We want the share of Ti replaced by V at which TiO2 (Pbca) has a formation energy of -3.03 eV/atom, within 0.04 eV/atom. To find it, runs are made with r2SCAN in the unnamed code. Runs are possible at 0, 37.5, 50, 87.5 and 100 % and at no other settings.

A first calculation at 50 % yields -2.96 eV/atom. Too high, then. Since one run alone does not indicate the direction, we make a second at 100 % and obtain -2.62 eV/atom. The last two points, joined by a straight line, reach the target at about 40 %. The closest available setting, 37.5 %, gives -3.05 eV/atom. The result falls within the tolerance, so no further runs are needed. In all, three runs were made.